The lattice parameter a of In2FeS4 (spinel) is to be brought to 10.659 Å (tolerance 0.008 Å) by varying the share of In replaced by Sc. Each run uses MACE-MPA-0 in MACE. Runs can be set up at 0, 25, 50, 75 and 100 %. Intermediate settings are not possible.

First run at 100 %: 10.514 Å. The starting setting was the end of the available range, and its value was too low. The search can move in one direction only. Next: 50 %, giving 10.603 Å.

The last two runs, joined by a straight line, put the target near 19 %. At 25 %, the nearest setting, the result is 10.637 Å. A linear estimate gives about 9 %. Run at 0 %, nearest possible: 10.664 Å. The target was 10.659 Å, and this result is within tolerance. Done.